Goal for RbYS2 (R-3m): find the biaxial strain in the (0001) plane that gives a band gap of 2.031 eV, to within 0.010 eV. Runs are done in FLEUR at the PBE level. All calculations start from structures relaxed with PBEsol. Runs can be done only at -3, -2, -1 and 0 %.

First run at 0 %: 2.268 eV. With the first run at the end of the range and the result too high, the search can only go one way. -1 % comes next and gives 2.196 eV. A straight line through the last two runs reaches the target at about -3.3 %. The nearest available setting is -3 %, which gives 2.028 eV. Target reached, and the search ends after three runs.